Progress on a search of crystals that contain caesium by band gap

We are looking for a crystal among 11 crystals that contain caesium whose band gap is 3.366 eV, to within 0.100 eV. Each candidate is calculated with LAK in VASP, one after the other. Before these calculations, the structures had already been relaxed with r2SCAN.

Below is the mean atomic mass of each candidate, which is available before any of the new calculations.

| candidate | structure | mean atomic mass (u) |
|---|---|---|
| CsO2 | I4/mmm | 54.97 |
| CsYSe2 | R-3m | 94.94 |
| CsScTl2F6 | I4/m | 70.06 |
| CsPbI3 | P4/mbm | 144.16 |
| Cs3Ag3Bi2 | P-6m2 | 142.54 |
| CsRbPt3S4 | Cmcm | 103.54 |
| CsLaSe2 | R-3m | 107.44 |
| Cs2AgSbBr6 | Fm-3m | 97.49 |
| CsScSe2 | R-3m | 83.95 |
| Cs4Au7Sn2 | R-3m | 165.22 |
| Cs3SbAsI9 | P3m1 | 124.11 |

A useful guide comes from earlier results for crystals that contain caesium: where the mean atomic mass is higher, the band gap is mostly smaller.

1. For the first candidate, CsScTl2F6, the result is 4.438 eV.
2. The result is above the target, which points to a crystal with a higher mean atomic mass. Next is Cs2AgSbBr6 (97.49 u), giving 1.315 eV.
3. A linear estimate from the two most recent results gives a mean atomic mass of about 79.48 u. The nearest remaining crystal is CsScSe2, with 83.95 u, and it gives 1.848 eV.

After three runs, we stop here without a suitable crystal. To meet the target of 3.366 eV, the mean atomic mass should lie between 70.06 u and 83.95 u, as both our results and the search rule indicate. No remaining candidate has mean atomic mass in that interval. The closest we came was CsScTl2F6, with 4.438 eV.